Which thickness of a film with (100) faces yields a mean nearest-neighbour distance of 1.8799 Å (within 0.0020 Å) for GaAlN2 (P-4m2)? We answer with r2SCAN+D3(BJ) calculations in the unnamed code. Only 4.7, 7.9, 11 and 14.1 Å are available as settings for the runs.

The first run, at 7.9 Å, gives 1.8633 Å. The value is too low. A single run cannot show the direction, so a second run at 11 Å follows and gives 1.8730 Å. That moves toward the target but falls short, so the next run is at 14.1 Å, which yields 1.8798 Å. The run at 14.1 Å gives 1.8798 Å and meets the target.